### A target density among crystals of space group R-3m

Target: a density of 7.89 g/cm³, give or take 0.30 g/cm³. Candidates: 12 crystals of space group R-3m. Method: CHGNet 0.3.0 in the chgnet package, one crystal per run.

The table lists the known mean atomic mass of each candidate.

```
candidate	mean atomic mass (u)
NiPd	83
TiTaO4	49
NaInO2	42
AuPt	196
Ta4MoC5	88
CuScO2	35
TiVC2	31
Pb2SeS	131
CsBiF4	70
HfNbO4	56
Mn3Co2O5	36
ZrHfO4	56
```

Among crystals of space group R-3m, a higher mean atomic mass has mostly gone with a higher density in earlier results, so the search uses that.

Starting with ZrHfO4, we get a density of 8.30 g/cm³. The result is above the target, so we move to a lower mean atomic mass. TiTaO4 has 49 u and gives 8.09 g/cm³. With 8.09 g/cm³, TiTaO4 is within the tolerance. Done after two runs.